Finding the biaxial strain in the (001) plane at which CdP2 (Pna2_1) reaches a set maximum zone-centre phonon frequency without LO shift

I want the biaxial strain in the (001) plane that brings the maximum zone-centre phonon frequency without LO shift of CdP2 (Pna2_1) to 485 cm⁻¹, within 1 cm⁻¹, and I find it through HSE06 calculations in the unnamed code. Calculations can be run at -2.4, -1.2, 0, +1.2 and +2.4 %, but not at values in between or beyond these.

The run at 0 % comes first and gives 477 cm⁻¹. Since the result is too low and one point does not show the direction, I add a run at +1.2 %. It yields 472 cm⁻¹. Drawing a straight line through the last two points, I expect the target at about −1.9 %. The run at −2.4 %, the nearest setting, gives 485 cm⁻¹. With that, the target is met and no further runs are needed.